# Determination of the biaxial strain in the (001) plane that sets the volume per atom of FeNi (P4/mmm)

Question: at which biaxial strain in the (001) plane does the volume per atom of FeNi (P4/mmm) reach 10.750 Å³, within 0.030 Å³? Calculations with PBEsol in VASP are used to answer it. For this search, runs are limited to -2.4, -1.2, 0, +1.2 and +2.4 %.

The search starts at +1.2 %, which gives 10.883 Å³.

So far the result is too high. It is known that stretching a crystal usually gives it more volume. The next setting is therefore 0 %, and it yields 10.750 Å³.

The value is within the tolerance. The search ends.